Search over biaxial strain in the (001) plane for the volume per atom of ZrRu (CsCl type)

At which biaxial strain in the (001) plane does the volume per atom of ZrRu (CsCl type) reach 16.57 Å³, within 0.05 Å³? Calculations with PBEsol in Quantum ESPRESSO 7.5 answer this. Runs are available only at -2.4, -1.2, 0, +1.2 and +2.4 %.

The search starts at 0 %, which gives 16.86 Å³. So far the value was too high. The next setting, -2.4 %, lies on the side indicated by the fact that stretching a crystal usually gives it more volume. Its result was 16.35 Å³. A linear estimate from the last two results puts the target near -1.4 %. The closest setting is -1.2 %, which gives 16.60 Å³. This lies within the tolerance of the target, so the search ends.